The aim is to find, among 10 crystals of 5 elements, a crystal whose minimum direct gap is 3.805 eV to within 0.100 eV. Candidates were calculated one after another using r2SCAN in the unnamed code.

For each candidate, the mean nearest-neighbour distance has already been calculated. These values are collected below.

```
candidate             mean nearest-neighbour distance (Å)
AlTlCu2SeS3 (P1)                                   2.3352
BaSrHfTiO6 (Pmm2)                                  2.1174
SrCaHfSnO6 (Pmmm)                                  2.1959
LuNbSiGeO8 (I-4m2)                                 1.7562
Lu2Sc2Ga2InN7 (Imm2)                               2.1999
Li2ZnSiSe2S2 (C2)                                  2.2705
BaSrHfPbO6 (F-43m)                                 2.2491
Sr6Li2SbAsO12 (R-3)                                2.0919
TiZnCuAgS4 (I-4)                                   2.3254
Si3GeSeN4O (P1)                                    1.7652
```

Among crystals of 5 elements, a larger mean nearest-neighbour distance has in earlier results mostly gone together with a smaller minimum direct gap, and the search makes use of this. Starting with AlTlCu2SeS3, the result is 0.280 eV. The value lies below the target. Si3GeSeN4O, whose mean nearest-neighbour distance is smaller at 1.7652 Å, is therefore calculated next and gives 4.261 eV. The next candidate is Sr6Li2SbAsO12, selected for its larger mean nearest-neighbour distance of 2.0919 Å, since the previous value was too high. Its result is 4.120 eV. To lower the result, a candidate with a larger mean nearest-neighbour distance is needed. BaSrHfTiO6, at 2.1174 Å, gives 3.049 eV. No untried candidate has a mean nearest-neighbour distance in the range from 2.0919 Å to 2.1174 Å, which is where the results so far and the guiding rule place the wanted crystal. The search therefore stops here. The nearest value obtained was 4.120 eV, for Sr6Li2SbAsO12.